The question here is which of 14 crystals that contain germanium has a band gap of 3.48 eV, within 0.09 eV. The band gap is calculated one candidate at a time with PBEsol0 in PySCF. For the relaxation of the crystal structures, r2SCAN was used, a different method from the one behind these values. Before the search starts, the mean atomic mass of each candidate is known. The values are given below.

| candidate | mean atomic mass (u) |
|---|---|
| Si3Ge (P3m1) | 39.22 |
| Si3Ge4Sn (Pmm2) | 61.69 |
| CdCu2GeSe4 (I-42m) | 78.50 |
| GeTe (R3m) | 100.11 |
| SiGe3 (P3m1) | 61.49 |
| Si5Ge3 (Amm2) | 44.79 |
| SiGeO4 (Cmmm) | 27.45 |
| SiGe2C3 (P3m1) | 34.90 |
| ZrGeO4 (Cmmm) | 37.98 |
| SiGe (zinc blende) | 50.36 |
| GeSnO4 (Cmmm) | 42.56 |
| SiGe (P-6m2) | 50.36 |
| Si7Ge (P-43m) | 33.65 |
| TiGeO4 (Cmmm) | 30.75 |

Earlier results for crystals that contain germanium show that those with a higher mean atomic mass mostly have a lower value of the band gap. This was used to guide the choice of candidates. For the first candidate, CdCu2GeSe4, the calculated band gap is 1.12 eV. Since the result is below the target, a crystal with a lower mean atomic mass is chosen next. This is GeSnO4, whose mean atomic mass is 42.56 u, and it gives 3.26 eV. A linear estimate points to a mean atomic mass of about 38.87 u. Among the remaining crystals, Si3Ge is closest (39.22 u). For it, 1.53 eV is found. The result for Si3Ge moved away from the target, against the rule of thumb, so the mean atomic mass is not all that counts. The search goes on from here. Since the result is below the target, a crystal with a lower mean atomic mass is chosen next. This is SiGeO4, whose mean atomic mass is 27.45 u, and it gives 5.64 eV. The last two results give a straight line. The target lies at a mean atomic mass of about 33.64 u. Of the candidates left, Si7Ge is closest (33.65 u). It gives 1.77 eV. A straight line through the two latest results points to a mean atomic mass near 30.91 u. The remaining candidate closest to this is TiGeO4 (30.75 u). The calculation yields 3.41 eV. This matches the target of 3.48 eV within the tolerance, so the search among the crystals ends here.